Setting the volume per atom of ZrHfTi2Si8 (Cm) through the biaxial strain in the (001) plane

Goal: the biaxial strain in the (001) plane at which ZrHfTi2Si8 (Cm) has a volume per atom of 14.997 Å³, within 0.020 Å³. Calculations with PET-OMAD-S in UPET. Settings other than 0, +0.8, +1.6 and +2.4 % cannot be run.

First run at +2.4 %: 15.461 Å³. Value too high. Because stretching a crystal usually gives it more volume, the search moves to +1.6 %. Result: 15.306 Å³.

The last two points, joined by a straight line, give about +0.01 %. Closest available is 0 %, giving 15.008 Å³. The target of 14.997 Å³ is met within tolerance, so the search stops here.